# Screening crystals that contain yttrium for a chosen effective electron mass

Goal: find, among 9 crystals that contain yttrium, one with an effective electron mass of 0.219 mₑ (±0.020 mₑ). Each candidate is calculated in turn with PBEsol in VASP.

Previous calculations provide the band gap for each candidate, listed below.

```json
[
  {"candidate": "Y2In3BN6 (Cm)", "band gap (eV)": 0.54},
  {"candidate": "Y2Ga5N7 (R-3m)", "band gap (eV)": 0.88},
  {"candidate": "YScN2 (P-4m2)", "band gap (eV)": 1.73},
  {"candidate": "YGa7P8 (P3m1)", "band gap (eV)": 0.84},
  {"candidate": "YGaN2 (I4_1/amd)", "band gap (eV)": 1.54},
  {"candidate": "YAlN2 (I4_1/amd)", "band gap (eV)": 1.04},
  {"candidate": "YSc3Al2O9 (P3m1)", "band gap (eV)": 2.90},
  {"candidate": "Y4AlGaIn4N10 (P2/m)", "band gap (eV)": 1.35},
  {"candidate": "Y2HfSiO7 (Cm)", "band gap (eV)": 4.65}
]
```

Going by past results for crystals that contain yttrium, those with a larger band gap mostly show a larger effective electron mass, and the candidate is chosen accordingly.

First candidate YScN2, result 0.748 mₑ. Since the value is too high, the next candidate is Y2In3BN6, whose band gap is smaller (0.54 eV). Result: 0.218 mₑ. That is the one, so no further candidates need to be checked.